**Which of the crystals that contain tin has the wanted minimum direct gap**

The question is which of 15 crystals that contain tin has a minimum direct gap of 1.2 eV to within 0.1 eV. The minimum direct gap is obtained candidate by candidate from optB88-vdW calculations in VASP. The calculations use crystal structures that had already been relaxed with another method, PBE. What we know beforehand is the mean atomic mass of every candidate, listed here:

| candidate | structure | mean atomic mass (u) |
|---|---|---|
| Y2GeSnO7 | Cm | 44 |
| GeSnTeSe | R3m | 99 |
| Ti2Ge3SnO9 | P4/mmm | 38 |
| TiSnPb2O6 | Pmm2 | 68 |
| SnPb2Te2Se | P-3m1 | 145 |
| MgSnO3 | C2/m | 38 |
| Ba2TiSnO6 | Pmm2 | 54 |
| SnC | zinc blende | 65 |
| SnPbSeS | R3m | 109 |
| GeSn3O8 | Cm | 46 |
| Si4SnC5 | P3m1 | 29 |
| GeSn3O8 | Immm | 46 |
| Si9Sn | Cm | 37 |
| Ba3Ti2SnO9 | P4/mmm | 51 |
| SnS | Pnma | 75 |

To decide which candidate to try, we rely on earlier results for crystals that contain tin, in which those with a higher mean atomic mass mostly have a smaller minimum direct gap.

SnPb2Te2Se is calculated first, and its minimum direct gap is 0.5 eV.

The result is too low, so we pick GeSnTeSe, which has a lower mean atomic mass of 99 u. Its calculation gives 0.5 eV.

That is too low, so the next candidate should have a lower mean atomic mass: SnS, with 75 u, which gives 1.2 eV.

We have therefore found the crystal in question and can stop here.